The band gap of crystals of space group Cm: locating a match

Which of 14 crystals of space group Cm has a band gap of 0.98 eV, within 0.10 eV? We calculate the band gap one candidate at a time with PBE in GPAW 26.7.0. Earlier calculations give the formation energy of each candidate, as the following table lists.

| candidate | formation energy (eV/atom) |
|---|---|
| Zn4Te2SeS | -0.585 |
| Mg3Cd5Te8 | -0.616 |
| Zr2HfNb2N5 | -1.457 |
| SiGe2PbS5 | -0.279 |
| Si11Pb | 0.115 |
| Si2Ge3Sn3 | 0.155 |
| GaCd2CuTe4 | -0.338 |
| MgIn2Cd2SiO8 | -1.731 |
| Al2GaP3 | -0.561 |
| HfIn2SiO7 | -2.316 |
| GaIn2Sb2As | -0.178 |
| Li3PSeS3 | -0.894 |
| MgZnSe2 | -0.971 |
| FePtB | -0.091 |

Among crystals of space group Cm, a higher formation energy mostly goes with a smaller band gap, according to earlier results. This guides our choice of candidates.

The first candidate is Si2Ge3Sn3, and its band gap comes out as 0.00 eV.

The result falls short of the target. Next comes Zn4Te2SeS, whose formation energy is lower at -0.585 eV/atom, and it yields 0.93 eV.

The result satisfies the target 0.98 eV, so the search ends here. It takes two runs.